WC calculations in Quantum ESPRESSO are run on 16 crystals that contain zirconium, one at a time, until one shows a band gap of 2.546 eV within 0.200 eV. Before these calculations, the structures were relaxed with PBE.

The mean atomic mass of each candidate is known in advance and given below.

| candidate | mean atomic mass (u) |
|---|---|
| SrZrNb2O8 (C2) | 41.05 |
| Zr4HfN5 (R-3m) | 61.34 |
| Li8ZrO6 (R-3) | 16.18 |
| ZrHf2Cr2N5 (I4/mmm) | 62.22 |
| Mg2ZrSnO6 (P4/mmm) | 35.45 |
| ZrRuP (P-62m) | 74.42 |
| KScZr2O6 (Amm2) | 36.25 |
| ZrO2 (fluorite) | 41.07 |
| Zr3HfO8 (Pmm2) | 48.35 |
| Li2ZrMoO6 (R3) | 29.70 |
| ZrHfTi3W3Si8 (Pmm2) | 74.34 |
| Zr3CN2 (Immm) | 52.28 |
| ZrHf2SnO8 (Cmmm) | 57.91 |
| ZrWN2 (P4/mmm) | 75.77 |
| NaScZr2O6 (Amm2) | 34.64 |
| KLaZr2O6 (Amm2) | 45.64 |

The choice follows a trend from earlier results for crystals that contain zirconium: where the mean atomic mass is higher, the band gap is mostly smaller. The first candidate is Zr3CN2, with a band gap of 0.000 eV. Since the value falls short of the target, we pick Li2ZrMoO6, with a lower mean atomic mass of 29.70 u. Its result is 2.620 eV. That matches the target of 2.546 eV, and the search among the crystals stops here.